### Tuning the mean nearest-neighbour distance of Ta2O5 (I4/mmm) by pressure

We search for the pressure that brings the mean nearest-neighbour distance of Ta2O5 (I4/mmm) to 1.9096 Å ± 0.0010 Å, using PBEsol in VASP. Only 0, 2, 4 and 6 GPa can be used as settings for the runs.

At 6 GPa, the first calculation yields 1.8854 Å. The value so far is too low. Since pressure usually brings the atoms closer together, the next run uses 4 GPa, which gives 1.8928 Å. A straight line through the last two runs reaches the target at about -0.5 GPa. The nearest available setting is 0 GPa, which gives 1.9089 Å. This is within the tolerance, so the search ends after three runs.